The aim here is to find the pressure at which AlInCu2O4 (P2/m) attains a lattice parameter c of 6.003 Å, to within 0.002 Å. The answer comes from calculations with MACE-MPA-0, run in MACE. Within this study, a crystal can be computed at 0, 1.5, 3 and 4.5 GPa only.

Starting at 1.5 GPa gives a value of 6.028 Å. It is well established that pressure usually shortens the lattice parameters. As the current result was too high, the setting 3 GPa was the sensible next choice, and it returned 6.014 Å. Drawing a straight line through the last two points places the target near 4.2 GPa. The run is made at 4.5 GPa, the nearest possible setting, and returns 6.002 Å. The result falls within the tolerance, which concludes the search.